Target for Na2CdSnSe4 (C2/m): minimum direct gap of 1.251 eV, tolerance 0.010 eV. The setting varied is biaxial strain in the (010) plane. Calculations use GLLB-SC in GPAW. The crystal structures used here had been relaxed with PBEsol. Only -2.25, -1.5, -0.75 and 0 % are open for calculation.

The starting run, at 0 %, yields 1.099 eV.

Too low on the first run, which already used an extreme setting. The search can only continue on the opposite side. −1.5 % gives 1.248 eV.

Close enough to the target of 1.251 eV. Search finished.